Our aim is a volume per atom of 26.61 Å³ for Cd5Se2S3 (R3m), within 0.04 Å³. The setting to vary is the biaxial strain in the (0001) plane, and each run is a PBEsol calculation in the unnamed code. Runs can be done at -1, 0, +1 and +2 %, but not at any setting in between or beyond.

The first run, at -1 %, gives 25.73 Å³. Physics helps here: stretching a crystal usually gives it more volume. As the current value is too low, we move to 0 %. The result is 26.02 Å³. Drawing a straight line through the last two points puts the target near +2.0 %, so we run at +2 %, the closest setting available, and get 26.60 Å³. That meets the target of 26.61 Å³. The search is complete after three runs.